We looked for the pressure that brings the lattice parameter a of VGaS4 (Cmmm) to 7.82 Å (tolerance 0.01 Å), calculating with PBEsol in GPAW. The settings open to us are limited to 0, 2.5, 5, 7.5 and 10 GPa.

A first calculation at 0 GPa yields 7.87 Å. Because pressure usually shortens the lattice parameters, a result that is too high calls for a move towards 2.5 GPa. That run gives 7.82 Å. This is close enough to 7.82 Å, and the search ends after two runs.